Finding the biaxial strain in the (0001) plane that gives ScZnAlO4 (R3m) the wanted volume per atom

This memo describes a search for the biaxial strain in the (0001) plane at which ScZnAlO4 (R3m) has a volume per atom of 10.61 Å³, within 0.02 Å³. Each run is a calculation with PBEsol in the unnamed plane-wave code. Only the settings -1, 0, +1 and +2 % can be used for the calculations.

A first run at 0 % gives 10.75 Å³.

So far the result is too high. It is known that stretching a crystal usually gives it more volume, and this points to -1 % as the next setting. That run gives 10.62 Å³. That is within the accepted range of the target, so the search finishes here.